We determine, with PET-OMAD-S in UPET, the pressure at which Si3GeC4 (R3m) attains a volume per atom of 10.53 Å³ to within 0.07 Å³. Calculations are available only at 0, 5, 10, 15 and 20 GPa.

Starting at 0 GPa gives 11.30 Å³. With the value too high, the next step follows from physics: pressure lowers the volume per atom. Hence 5 GPa, giving 10.87 Å³.

The linear estimate is about 9.0 GPa. Its nearest available setting, 10 GPa, returns 10.52 Å³. The result lies within tolerance, so the search stops after three runs.